**Biaxial strain in the (001) plane as a control parameter for the minimum optical phonon frequency of HfIr3 (Cu3Au type)**

The target is a minimum optical phonon frequency of 132.60 cm⁻¹ for HfIr3 (Cu3Au type), within 0.70 cm⁻¹. The corresponding biaxial strain in the (001) plane is located by a sequence of PET-OMAD-S calculations in UPET 0.3.1. Only the settings -1.2, 0, +1.2 and +2.4 % are accessible to the calculations.

The initial run is made at 0 % and yields 130.98 cm⁻¹.

This is too low, and a single run does not show in which direction to move. A second run is therefore made at −1.2 %, giving 132.73 cm⁻¹.

The result is within the tolerance, so the search is complete after two runs.